Among 9 crystals that contain magnesium, we search for one with a refractive index of 2.4 within 0.1, calculating each candidate separately with EV93 in VASP 6.6.1. The crystal structures had been relaxed with r2SCAN before these calculations.

Earlier calculations give the following values of band gap for the candidates.

```
candidate	structure	band gap (eV)
MgGa2Se4	I-42m	1.782
MgAl2O4	R3m	5.115
MgAl2Se4	I-42m	2.697
MgAlGaO4	Cm	3.635
Mg2CdSeS2	Cmc2_1	3.130
La2MgSiO6	R-3	4.151
Mg2Al3GaO8	Cm	4.509
Mg2AlGa3O8	Cm	3.318
MgGa2O4	R3m	3.028
```

The next candidate was chosen using a trend from earlier results for crystals that contain magnesium: a larger band gap mostly goes with a lower refractive index. The first calculation, for Mg2Al3GaO8, gives 1.8. This is too low, so a crystal with a smaller band gap is next: MgGa2Se4, whose band gap is 1.782 eV. It gives 2.4. The search stopped here, since this crystal gives the required value within the tolerance.